The problem is to find the biaxial strain in the (010) plane at which the band gap of Mg2SiGeN4 (Pc) reaches 4.051 eV, within 0.010 eV. Calculations with r2SCAN in VASP 6.6.1 are used to answer it. It should be mentioned that the crystal structures had been relaxed with PBEsol before these values were calculated. Runs may be carried out at -0.75, 0, +0.75 and +1.5 %, and at no other settings.

We begin at -0.75 %, which yields 4.104 eV.

The first run was made at the extreme setting, and the value obtained is too high. Only settings on one side remain, so 0 % is taken next. It gives 4.044 eV.

With 4.044 eV at 0 %, the target is met. The search required two runs.

By interpolation between the runs, a value of precisely 4.051 eV would be expected at about -0.088 %.